At which share of O replaced by As does the maximum gap near the Fermi level of Y2O3 (P-3m1) come to 3.04 eV, within 0.10 eV? To answer this, r2SCAN calculations are run in the unnamed code at several settings. Calculations are possible at 0, 3.7, 5.56 and 11.11 %. Settings in between these values are not covered.

At 0 %, the first calculation gives 4.69 eV. Because the first run was made at an extreme setting and came out too high, every remaining choice lies on one side of it. The workflow therefore moves to 5.56 %, and this run returns 2.40 eV.

A straight line through the last two runs reaches the target at about 4.0 %. The nearest available setting is 3.7 %, which gives 3.07 eV. With this result inside the tolerance, the workflow stops, having used three runs in total.